### Finding a suitable minimum direct gap among crystals that contain arsenic

The question addressed here is which of 10 crystals that contain arsenic reaches a minimum direct gap of 1.08 eV, allowing a deviation of 0.07 eV. Candidates were calculated singly with PBE in SIESTA 5.4.2. Values of the volume per atom from earlier calculations are available for all candidates and are shown in the table.

| candidate | structure | volume per atom (Å³) |
|---|---|---|
| Li2TaAsO6 | R-3 | 9.984 |
| Ga3AlAs4 | Pmm2 | 24.027 |
| BaInAs | P3m1 | 33.914 |
| Al3GaAs3P | Cm | 23.144 |
| Na4VSbAs4 | I222 | 27.824 |
| AlGa2As2P | Imm2 | 23.106 |
| K2Be2SbAs | P-6m2 | 25.490 |
| YAsO4 | I4_1/amd | 13.653 |
| Mg2AsI | P3m1 | 27.898 |
| Ca2Li2SbAs | P4mm | 30.249 |

For crystals that contain arsenic, earlier results indicate that the minimum direct gap is mostly smaller where the volume per atom is larger. The choice of candidates follows this tendency.

Starting with BaInAs, the result is 0.89 eV.

The next candidate is Ca2Li2SbAs, selected for its smaller volume per atom of 30.249 Å³, since the previous value was too low. Its result is 1.08 eV.

This crystal meets the target within the tolerance and is the one sought.